Among 11 crystals that contain selenium, we search for one with a band gap of 1.14 eV within 0.06 eV. Candidates are computed one by one using HSE06@PBE in GPAW. Geometry relaxation had been carried out with PBE+D3(BJ) before these calculations. For every candidate, mean atomic mass is known in advance:

| candidate | structure | mean atomic mass (u) |
|---|---|---|
| ZrSeS | P2_1/m | 67.42 |
| PtSnSe2S2 | P-3m1 | 89.31 |
| AlGa3In4Se5S3 | Pm | 74.15 |
| Ga8Se5S3 | Cm | 65.55 |
| GeSe2 | Ibam | 76.86 |
| WMo3Te2Se6 | Pm | 100.06 |
| Ga6In2TeSe7 | P3m1 | 83.02 |
| Hf3TeSe5 | R3 | 117.55 |
| ZrHf4Se8S2 | P-3m1 | 100.07 |
| Y2Se3 | R-3m | 82.95 |
| ZnSe | wurtzite | 72.18 |

Among crystals that contain selenium, a higher mean atomic mass has mostly gone with a smaller band gap in earlier results. The choice of candidates follows this trend. We begin with ZnSe, obtaining 2.37 eV. A higher mean atomic mass is needed, and ZrHf4Se8S2 (100.07 u) is calculated next, returning 1.01 eV. Linear estimation from the latest pair suggests a mean atomic mass near 97.40 u, so WMo3Te2Se6 (100.06 u) is next, yielding 1.18 eV. This identifies the crystal sought, which concludes the search.